Which biaxial strain in the (001) plane brings the strain normal to the plane of W3Mo3B2P2 (Amm2) to 1.720 %, within 0.200 %? PBE calculations in SIESTA give the answer. The only available settings are -2, -1, +1 and +2 %.

A first run at −1 % yields 0.822 %. The value so far is too low. Since a crystal that is stretched in a plane usually gets thinner across it, the next run uses −2 %, which gives 1.804 %. The target, 1.720 %, is reached within tolerance, so the search ends here after two runs. Exactly 1.720 % would lie at about −1.91 %, interpolated between runs.